The aim is to find the biaxial strain in the (001) plane at which RhRu5 (Pmm2) has a mean nearest-neighbour distance of 2.664 Å, within 0.002 Å. Each run is a PET-OMat-S calculation in UPET 0.3.1. Runs are possible at -1, 0, +1 and +2 % only.

A first calculation at 0 % yields 2.649 Å. Stretching a crystal usually moves its atoms apart. With the value too low, +2 % is the next setting, and it yields 2.677 Å. The last two results, joined by a straight line, reach the target at about +1.1 %. At +1 %, the nearest available setting, the result is 2.663 Å. This matches the target within tolerance. Three runs in total.